Using optB88-vdW in CP2K, we calculate the ionisation energy of 11 films that contain indium in sequence until one reaches 6.11 eV within 0.08 eV. The structures used here were obtained from an earlier relaxation with PBEsol.

For each candidate, the band gap is known from earlier calculations and is listed below.

\begin{tabular}{lrrr}
\hline
candidate & crystal structure & film & band gap (eV) \\
\hline
Al3GaIn2N6(10-10) & – & 9 Å, In at the surface & 1.19 \\
In5SbP4(100) & I-4m2 & 4.3 Å & 1.05 \\
Al2InP3(100) & I-4m2 & 4.0 Å & 1.96 \\
AgInTe2(11-20) & R-3m & 4.2 Å & 1.77 \\
AlInSbAs(11-20) & R3m & 8.6 Å & 0.93 \\
Y4InN5(010) & Immm & 9.7 Å & 0.83 \\
AlInO3(10-10) & P6\_3/mmc & 8.5 Å & 1.40 \\
InBi(110) & zinc blende & 9.5 Å & 0.23 \\
YSc3InN5(010) & Imm2 & 4.6 Å & 1.14 \\
GaInS3(11-20) & R3c & 12.7 Å & 1.38 \\
Al3In2B5N10(11-20) & – & 7 Å, In at the surface & 0.70 \\
\hline
\end{tabular}

The choice of the next candidate follows a trend seen in earlier results for films that contain indium: a larger band gap mostly accompanies a higher ionisation energy.

1. For Al3GaIn2N6(10-10), the first candidate, the ionisation energy comes out as 5.41 eV.
2. The result falls short of the target. We turn to AlInO3(10-10), whose band gap is larger at 1.40 eV, and obtain 6.06 eV.

This crystal meets the target of 6.11 eV within the tolerance, so the search stops here.